Let us find, among 12 crystals of space group P-3m1, one whose Young's modulus is 65 GPa within 9 GPa. We calculate the candidates one by one with PET-OMat-S in UPET. Here is the mean nearest-neighbour distance of each candidate, taken from earlier calculations.

```
candidate  mean nearest-neighbour distance (Å)
TiAl2Pd3                                  2.68
Al3Fe2Ni                                  2.46
YAl2SiGe                                  2.61
CeAg2As2                                  2.74
Al6Ni2Ru                                  2.46
HfNbN2                                    2.24
BaSrPt2P2                                 2.72
YCd2Si2                                   2.73
AuSn2Sb                                   2.98
CrAgTe2                                   2.84
MnPtTe2                                   2.83
SrAg2Se2                                  2.84
```

Earlier results for crystals of space group P-3m1 show that those with a larger mean nearest-neighbour distance mostly have a lower Young's modulus. We use this to guide the choice.

The first candidate is HfNbN2. Its Young's modulus comes out as 388 GPa.

Too high a result points to a larger mean nearest-neighbour distance, and SrAg2Se2, at 2.84 Å, is calculated next, yielding 39 GPa.

Using a linear estimate through the last two points, we aim for a mean nearest-neighbour distance of about 2.80 Å. That leads us to MnPtTe2, with 2.83 Å, and the result is 40 GPa.

Being below the target, the result points to a smaller mean nearest-neighbour distance. For CeAg2As2 (mean nearest-neighbour distance 2.74 Å), the calculation gave 83 GPa.

At this point the exercise has a clear outcome. Following the rule, the wanted crystal should have a mean nearest-neighbour distance from 2.74 Å to 2.83 Å, but no untried candidate lies in that interval. Of the crystals we did compute, CeAg2As2 came nearest, with 83 GPa. In all, the search took four runs.